Target mean nearest-neighbour distance for ScSbTe2Se (P2_1/m): search over biaxial strain in the (001) plane

Goal: a mean nearest-neighbour distance of 2.773 Å for ScSbTe2Se (P2_1/m), within 0.001 Å, by varying the biaxial strain in the (001) plane. All runs use PBE+D3(BJ) in VASP 6.6.1. Runs are possible only at -4.5, -3, -1.5 and 0 %.

Run 1 at 0 %: 2.776 Å. The value is too high, and stretching a crystal usually moves its atoms apart. The next setting is therefore −3 %, with a result of 2.768 Å. A straight line through the last two runs reaches the target at about −1.1 %. The nearest available setting, −1.5 %, gives 2.772 Å. With this result inside the tolerance, the search for 2.773 Å is complete.